## Searching crystals of space group I4/mmm for a given formation energy

Problem: 11 crystals of space group I4/mmm are candidates for a formation energy of -1.46 eV/atom, within 0.06 eV/atom. We calculate them one by one with r2SCAN-L in VASP 6.6.1.

Start from mean nearest-neighbour distance, known for each candidate from earlier calculations.

```
candidate  mean nearest-neighbour distance (Å)
AlHg2                                   3.0827
Lu2CuO4                                 2.0809
Ti3C2N                                  2.1408
AlNi2                                   2.4386
AlCu3                                   2.5711
Zr3C2N                                  2.3259
AlAu2                                   2.7484
Hf3C2N                                  2.2888
Al2Cu                                   2.6185
NiCu3                                   2.5179
Cu3Pt                                   2.6140
```

Earlier results for crystals of space group I4/mmm show that a larger mean nearest-neighbour distance mostly goes with a higher formation energy. This guides the choice.

1. First, AlAu2. Its formation energy comes out as -0.23 eV/atom.
2. Since the value is too high, Zr3C2N follows, its mean nearest-neighbour distance being smaller at 2.3259 Å. It yields -1.35 eV/atom.
3. Linear estimate from the last two results: a mean nearest-neighbour distance of about 2.2844 Å. The closest remaining candidate is Hf3C2N, at 2.2888 Å. It gives -1.43 eV/atom.

This crystal meets the tolerance and ends the search.